The task is to determine the share of Hg replaced by Mg that brings the lattice parameter a of HgTe (zinc blende) to 6.493 Å, allowing a deviation of 0.006 Å. Each run is an r2SCAN+D4 calculation in VASP 6.6.1. Consider only 0, 25, 50, 75 and 100 %, since runs at any other setting are not possible here.

At 75 %, the calculation yields 6.463 Å.
Too low. To learn which way to move, a second run follows at 50 %, giving 6.490 Å.
This meets the target of 6.493 Å within the tolerance. The search ends after two runs.